Searching crystals of space group Cc for a chosen band gap

We search among 10 crystals of space group Cc for one with a band gap of 2.92 eV within 0.03 eV, computing one candidate after the other with HSE06 in VASP 6.6.1. A relaxation with PBEsol provides the crystal structures used here. The table below lists the known mean atomic mass of each candidate.

| candidate | mean atomic mass (u) |
|---|---|
| RbAlPBr | 55.8 |
| Cd4GeS6 | 65.0 |
| MgCd3Te4 | 109.0 |
| AlIn3S4 | 62.5 |
| In2S3 | 65.2 |
| Cd4SiS6 | 60.9 |
| Au2GeS3 | 93.8 |
| Cd4SnS6 | 69.2 |
| AlGaSe3 | 66.7 |
| GaAl3As4 | 56.3 |

Earlier results for crystals of space group Cc show that those with a higher mean atomic mass mostly have a smaller band gap. We use this to guide the choice.

The first candidate is Cd4GeS6, and its band gap comes out as 2.51 eV. Since the value is too low, we choose RbAlPBr, with a lower mean atomic mass of 55.8 u, and obtain 2.90 eV. With this the target 2.92 eV is reached, and this crystal is our answer. The search uses two runs.